The aim is to find the biaxial strain in the (001) plane at which VCo2MoSi2 (Pmn2_1) has a volume per atom of 12.204 Å³, to within 0.020 Å³. Calculations use PBEsol in VASP. Runs are possible only at -1.5, -0.75, 0, +0.75 and +1.5 %, so the answer is limited to these settings.

We start at 0 % and obtain 11.984 Å³. The current result is too low, and stretching a crystal usually gives it more volume. The search accordingly continues with +1.5 % and obtains 12.207 Å³. This is within the tolerance, so the search stops here. By interpolation, the setting for exactly 12.204 Å³ lies near +1.480 %.